At which biaxial strain in the (0001) plane does the mean nearest-neighbour distance of La2ZnP2Te (P-6m2) reach 2.6607 Å, within 0.0008 Å? This is answered here by calculations with PBE in CP2K. For reference, the available settings are -0.75, 0, +0.75 and +1.5 %, and no others.

The first run, at 0 %, gives 2.6500 Å. The value so far is too low. Since stretching a crystal usually moves its atoms apart, the next run moves to +1.5 %, which gives 2.6602 Å. That is close enough to the target of 2.6607 Å, and the search stops here.